One at a time, 10 crystals that contain bismuth are calculated with r2SCAN in VASP until one reaches a band gap of 0.285 eV, within 0.050 eV. Before these calculations, all structures had been relaxed with PBE. Known mean atomic masses of the candidates:

| candidate | structure | mean atomic mass (u) |
|---|---|---|
| LiBiO2 | P6_3/mmc | 62.0 |
| HgBiO2 | P4mm | 110.4 |
| SnBi2Te4 | I-4m2 | 149.6 |
| ScAlBi2O6 | P4/mmm | 58.6 |
| GeBiSbTe4 | C2/m | 130.5 |
| InBiSb2Te4Se2 | Pm | 123.6 |
| TlBiTe2 | R-3m | 167.1 |
| FeRuBi2O6 | R3 | 67.1 |
| SrLaBi | I4/mmm | 145.2 |
| LiBiO2 | R-3m | 62.0 |

Earlier results for crystals that contain bismuth show that a higher mean atomic mass mostly goes with a smaller band gap. This guides the choice. The first run, on LiBiO2 (P6_3/mmc), yields 0.879 eV. Too high, so the search moves to a higher mean atomic mass and takes InBiSb2Te4Se2 (123.6 u), which yields 0.275 eV. With this result, the crystal sought is found after two runs.